## Matching a target mean nearest-neighbour distance within a set of crystals that contain tin

Which of 11 crystals that contain tin has a mean nearest-neighbour distance of 3.28 Å, within 0.02 Å? To answer this, we run PBEsol calculations in VASP 6.6.1, one candidate at a time. Before the search, we collect the known mean atomic mass of every candidate in a table.

```
candidate             mean atomic mass (u)
NiAgPdSn (P4/mmm)                    97.92
CdSn2Cl6 (P-31m)                     62.50
ZnSnSe2 (R-3m)                       85.51
La2CoSnO6 (P4/mmm)                   55.15
MgCo6Sn6 (P6/mmm)                    83.86
Sr3SnTe4 (Pm-3m)                    111.50
HfSn3S8 (Pmmm)                       65.92
Ge2SnSe3 (P3m1)                      83.48
Ti3SnC2 (P6_3/mmc)                   47.72
Ni2AgAuPd2Sn2 (P3m1)                109.06
Zr2CoCuSn2 (P3m1)                    90.39
```

Earlier results for crystals that contain tin show that those with a higher mean atomic mass mostly have a larger mean nearest-neighbour distance. I use this to guide the choice.

1. We begin the search with CdSn2Cl6. Its mean nearest-neighbour distance comes out as 2.68 Å.
2. This is below the target, so we pick a crystal with a higher mean atomic mass next: NiAgPdSn, with a mean atomic mass of 97.92 u. It gives 2.69 Å.
3. The value falls short of the target. We therefore try Sr3SnTe4, which has a higher mean atomic mass of 111.50 u, and obtain 3.28 Å.

This matches 3.28 Å within the tolerance, so the search ends here after three runs.